Searching among crystals that contain phosphorus for a chosen minimum direct gap

Task: among 9 crystals that contain phosphorus, locate one whose minimum direct gap lies within 0.080 eV of 0.736 eV. Each candidate gets its own r2SCAN calculation in Quantum ESPRESSO. Before these calculations, another method, PBEsol, relaxes the crystal structures. The table below gives the mean atomic mass, known in advance, for each candidate.

```
candidate  structure  mean atomic mass (u)
BaNaP          P-62m                  63.8
BaPO3         P2_1/c                  43.3
RuP2            Pnnm                  54.3
Li3P        P6_3/mmc                  12.9
Cs2SiP2         Ibam                  71.2
NaCaP          P-62m                  31.3
Ca3PF3         Pm-3m                  29.7
Sr3PN          Pm-3m                  61.6
Mg3PCl3        Pm-3m                  30.0
```

The choice follows a trend from earlier results: in crystals that contain phosphorus, the mean atomic mass and minimum direct gap mostly move in opposite directions, so a higher mean atomic mass points to a smaller minimum direct gap. The calculation for RuP2, our first pick, gives 1.142 eV. That is too high, so we move to a crystal with a higher mean atomic mass: Sr3PN, at 61.6 u. It gives 0.770 eV. That matches 0.736 eV, and the search ends with this crystal after two runs.